Here the goal is a volume per atom of 21.21 Å³ for MgZnCl4 (C2/m), within 0.30 Å³, and the setting to vary is share of Cl replaced by Br. All runs use LDA in SIESTA. As for the grid, it covers 0, 37.5, 75 and 100 % and nothing in between, since no other settings could be run.

A first run at 100 % yields 24.60 Å³. With the first run at the end of the range already too high, the search could only move one way. Running 75 % gave 23.76 Å³. That moved the right way but not far enough, so the next run is at 37.5 %, further on. It gives 22.19 Å³. The last two results, joined by a straight line, hit the target at roughly 14 %. So next is 0 %, giving 20.46 Å³. Neither 0 % nor 37.5 % gets within tolerance, although 21.21 Å³ lies between their results and no setting sits between them. Best of the two is 0 % with 20.46 Å³. Linear interpolation suggests the target corresponds to about 16 %.